Finding, among crystals that contain platinum, a crystal that meets a required formation energy

We seek, among 13 crystals that contain platinum, a crystal with a formation energy of -0.184 eV/atom to within 0.030 eV/atom. Each candidate is calculated in turn with SevenNet-0, using SevenNet. The volume per atom of each candidate is already known from earlier calculations and is listed in the following table.

| candidate | structure | volume per atom (Å³) |
|---|---|---|
| NiPt7Si6Ge2 | Pm | 15.388 |
| Ni2PdPt | I4/mmm | 13.347 |
| Cr3Pt | Pm-3n | 12.765 |
| Sc2Pt3Si2 | Pbam | 16.321 |
| Ni2PtRuSi4 | Pm | 13.399 |
| NiPt2IrSi4 | Pm | 14.425 |
| Fe8Ni3Pt | P-3m1 | 11.854 |
| CuPt | R-3m | 14.042 |
| SrCaCdPt2 | Imm2 | 24.266 |
| YPtBi | P4_2/mmc | 26.178 |
| HfPtBi | I4mm | 23.101 |
| Ga3Pt2 | P-3m1 | 17.013 |
| Al2CoPt | P4/mmm | 13.122 |

Earlier results for crystals that contain platinum show that those with a larger volume per atom mostly have a lower formation energy. This guides the choice among the candidates.

We begin with Ni2PdPt, for which the calculation gives -0.047 eV/atom. To bring the result down, a crystal with a larger volume per atom is chosen, namely NiPt7Si6Ge2 at 15.388 Å³, and it yields -0.605 eV/atom. Joining the last two results by a straight line suggests a volume per atom of about 13.848 Å³ for the target. Among the crystals not yet calculated, CuPt, with 14.042 Å³, lies nearest, and its result is -0.174 eV/atom. This is the crystal that was sought, and the search ends here.